Among 11 crystals that contain indium, the one with a band gap of 1.900 eV, within 0.100 eV, is sought. The band gap is calculated for one candidate at a time with mBJ in VASP. The crystal structures were relaxed beforehand with LDA. For all candidates, the mean atomic mass is available beforehand. The values are listed below.

```
candidate  structure  mean atomic mass (u)
Ga3InAs4       P-4m2                 77.96
InGaZnO4         R3m                 44.85
InPb2SbO6     P4/mmm                 74.70
VInPb2O6      P4/mmm                 67.62
ScInN2          C2/m                 46.95
ScGa2InO6         R3                 39.52
Al2InAs3        P3m1                 65.59
YSc2In2N5        R3m                 47.85
ScIn3N4           Cm                 55.68
Al2GaInO6         R3                 33.45
Al5InN6        P-3m1                 27.81
```

In earlier results for crystals that contain indium, the mean atomic mass and the band gap mostly change in opposite directions. This relation, limited to crystals that contain indium, served as a guide in the search.

Starting with ScInN2, a value of 2.667 eV is obtained.

A crystal with a higher mean atomic mass is required because the result lies above the target. ScIn3N4, with a mean atomic mass of 55.68 u, is calculated next and gives 1.885 eV.

As this value lies within the tolerance of the target, the search among the crystals was concluded with this candidate.